**Screening crystals of four elements by effective electron mass**

We search 11 crystals of four elements for one with an effective electron mass of 0.329 mₑ, within 0.070 mₑ. Each candidate is calculated in turn with PBEsol in VASP 6.6.1.

From earlier calculations, the candidates have the following minimum direct gaps.

```
candidate,structure,minimum direct gap (eV)
La2ZrTiO7,Cmc2_1,3.143
Mg2InAgS4,I-42m,1.631
SrZnTeSe,R3m,1.187
Ba3ZrHfO7,I4mm,3.322
KLiMoO4,Cm,4.068
YAl3In2N6,Cm,1.580
LiAlPF,P6_3mc,1.660
Al6Sb3As2P,Cm,0.400
Zr2GeSnO8,Amm2,1.631
Ca2AuBrO2,R-3m,2.788
ZrHf2SiO8,Amm2,3.540
```

Earlier results for crystals of four elements show that those with a larger minimum direct gap mostly have a larger effective electron mass. This guides the choice of candidates.

First we calculate La2ZrTiO7 and obtain 1.931 mₑ. This is too high, so we go to a crystal with a smaller minimum direct gap: SrZnTeSe, whose minimum direct gap is 1.187 eV. It gives 0.284 mₑ. So this is the crystal that matches the target of 0.329 mₑ, and the search ends.